### Identification of a crystal with a specified formation energy among crystals that contain titanium

The aim is to identify which of 10 crystals that contain titanium has a formation energy of -0.8967 eV/atom, within 0.0900 eV/atom. The formation energy is calculated for one candidate at a time with SevenNet-l3i5 in SevenNet.

Values of mean nearest-neighbour distance from earlier calculations are given for all candidates in the following table.

| candidate | structure | mean nearest-neighbour distance (Å) |
|---|---|---|
| Sc2TiBiO6 | R3 | 2.06 |
| Ti2SnPb3O9 | P4mm | 2.04 |
| Zr3TiO8 | I4/mmm | 2.17 |
| Hf2TiNbO8 | Cm | 2.03 |
| TiCo6SiGe5 | P-6m2 | 2.39 |
| Hf2TiNbN4 | I-4m2 | 2.21 |
| NaTi2BiO6 | C2/m | 1.96 |
| La2TiFeS6 | Fm-3m | 2.47 |
| TiSiO4 | P6_3mc | 1.66 |
| SrCaTiNbO6 | Pmmm | 2.15 |

For crystals that contain titanium, earlier results indicate that the formation energy is mostly higher where the mean nearest-neighbour distance is larger. The candidates are chosen on this basis.

Starting with NaTi2BiO6, a value of -2.4125 eV/atom was obtained.

Being below the target, the result points to a larger mean nearest-neighbour distance. For Hf2TiNbN4 (mean nearest-neighbour distance 2.21 Å), the calculation gave -1.5764 eV/atom.

A linear estimate from the last two points places the target near a mean nearest-neighbour distance of 2.41 Å. The closest remaining candidate is TiCo6SiGe5, at 2.39 Å, which yielded -0.3938 eV/atom.

After three runs, the search was concluded. According to the guiding rule and the values computed so far, a suitable crystal would be expected to have a mean nearest-neighbour distance in the range from 2.21 Å to 2.39 Å. None of the remaining candidates lies in this range. Of the crystals examined, TiCo6SiGe5 came closest, with -0.3938 eV/atom.